Here we search for the number of layers that gives In2SeS (P3m1) a band gap of 0.796 eV, to within 0.040 eV. The calculations are done with PBEsol+D3(BJ), using PySCF 2.15.1. The crystal structures used here were relaxed beforehand with a different method, PBE+D3(BJ). Only the following settings are open to us for calculations: 1, 2, 3 and 4 layers. Any answer must come from one of these.

We begin at 2 layers. This first run gives 1.107 eV. We are too high so far. A single run does not show which way to go, so a second run at 3 layers is needed. It gives 0.820 eV. Because this is within the tolerance, the search is finished after two runs.